Task: find the pressure at which TiSi5N8 (I-4) has a minimum direct gap of 2.73 eV (tolerance 0.01 eV). Method: LDA, in the unnamed plane-wave code. Runs can be made only at 0, 3, 6 and 9 GPa.

At 3 GPa, the first run gives 2.76 eV. Since the value is too high and one run cannot show the direction, the next run is at 0 GPa. It gives 2.73 eV. The result lies within the tolerance around the target 2.73 eV. The search stops after two runs.